### Finding the strain along [001] under uniaxial stress that gives Nb2O5 (Pmmn) a desired volume per atom

This section seeks the strain along [001] under uniaxial stress at which Nb2O5 (Pmmn) attains a volume per atom of 13.859 Å³, to within 0.020 Å³, using PBEsol as implemented in VASP. Calculations are available only at -2, -1, 0, +1 and +2 %, so the answer can be given only in terms of these settings.

At −2 %, the initial run produces 13.682 Å³.

It is established that stretching a crystal usually gives it more volume. As the value found up to this point is too low, the search continued at 0 %, where the calculation gave 13.867 Å³.

This falls within the tolerance around the target of 13.859 Å³, so the search closes after two runs.